## A crystal with a chosen effective hole mass, picked from single layers

Among 9 single layers, which one has an effective hole mass of 1.19 mₑ, within 0.08 mₑ? rev-vdW-DF2 calculations in VASP 6.6.1 are run for one candidate at a time. From earlier calculations, the candidates have the following values of band gap.

| candidate | band gap (eV) |
|---|---|
| Ga3In3Te2Se4 | 1.16 |
| Sn2SbS2I3 | 1.14 |
| Ge2PBr | 1.22 |
| SnO2 | 2.58 |
| SnSe2 | 0.69 |
| ZrS2 | 1.11 |
| GeAs | 1.37 |
| SnS2 | 1.49 |
| W2TeS3 | 1.59 |

The choice follows a trend seen in earlier results for single layers. There, a larger band gap mostly means a larger effective hole mass.

The search starts with GeAs. The result is 0.33 mₑ.

The result is below the target. W2TeS3 has a larger band gap (1.59 eV) and is tried next. It gives 0.52 mₑ.

By a straight line through the two latest results, the target lies near a band gap of 2.37 eV. SnO2 is closest among the rest, at 2.58 eV, and gives 3.60 mₑ.

No match found. Going by the results so far and the search rule, the wanted crystal should have a band gap from 1.59 eV to 2.58 eV. No untried candidate has a band gap in this range. The closest result was 0.52 mₑ, for W2TeS3.